### Solving for share of Sb replaced by Sn at a prescribed lattice parameter b of Ga3InSb4 (Amm2)

We seek the share of Sb replaced by Sn that brings the lattice parameter b of Ga3InSb4 (Amm2) to 8.804 Å, within 0.005 Å, using PBEsol+D3 calculations in SIESTA. Restriction: the setting is limited to 0, 6.25, 12.5 and 25 %.

The first run is at 6.25 % and gives 8.818 Å.

The result exceeds the target. To find the direction, a second run is made at 0 %, giving 8.806 Å. The target is 8.804 Å, and this result is within the tolerance. Total: two runs.